Tuning the mean nearest-neighbour distance of Al2InCuO4 (P-6m2) through the strain along [11-20] under uniaxial stress

The aim is to find the strain along [11-20] under uniaxial stress at which the mean nearest-neighbour distance of Al2InCuO4 (P-6m2) reaches 1.9296 Å, within 0.0005 Å. Calculations with PET-MAD-S 1.6 in UPET are used to answer this. Runs can be performed at -2.25, -1.5, -0.75 and 0 %, and at no settings in between.

At 0 %, the first calculation gives a value of 1.9327 Å. At this point the result is too high. It is known that stretching a crystal usually moves its atoms apart. This points the search toward -1.5 %, where the value is 1.9262 Å. From the last two runs, a linear estimate puts the target at about -0.72 %. The closest setting available is -0.75 %, and there the result is 1.9295 Å. The value is close enough to the target, and the search ends after three runs.